This workflow looks for the share of Mg replaced by Ca that brings the volume per atom of MgCl2 (CdI2 type) to 23.25 Å³, with a tolerance of 0.30 Å³. The calculations use r2SCAN+rVV10 in the unnamed plane-wave code. Runs are available only at the following settings: 0, 25, 50, 75 and 100 %.

The search starts at 75 %, where the result is 26.18 Å³. That is higher than needed. To find out which way to go, a second run is made at 100 %, with the result 27.57 Å³. From the last two runs, a linear estimate puts the target at about 22 %. The run is made at 25 %, the nearest available setting, and gives 23.46 Å³. That is close enough to the target of 23.25 Å³, and the search stops after three runs.